Here I looked for the strain along [010] under uniaxial stress that gives GaInAsP (Pmm2) a mean nearest-neighbour distance of 2.485 Å, allowing a deviation of 0.001 Å. All runs used PBE in VASP 6.6.1. Since the calculations can only be done at -1.2, 0, +1.2 and +2.4 %, the question really comes down to which of these settings gets closest.

A first run at +2.4 % gives 2.496 Å. The current result is too high, and stretching a crystal usually moves its atoms apart. Putting those two together, the next setting to try was 0 %. It gave 2.486 Å. Since this is within the tolerance, the search is finished, with two runs in total.